### Finding the pressure that gives Zr (hcp) a target Poisson's ratio

At which pressure does Zr (hcp) attain a Poisson's ratio of 0.359, within 0.002? PBEsol calculations in Quantum ESPRESSO 7.5 address this. Within this study, simulations are restricted to 0, 1.5, 3 and 4.5 GPa.

Starting from 0 GPa, the result is 0.356. An initial calculation at the limit of the range gave a value below the target. Only settings in one direction are therefore left, and 1.5 GPa follows with 0.364. For the target of 0.359, the two neighbouring settings 0 GPa and 1.5 GPa give results on either side, both outside the tolerance. Closest among them is 0 GPa, with 0.356. Drawing a straight line between the two results gives about 0.6 GPa.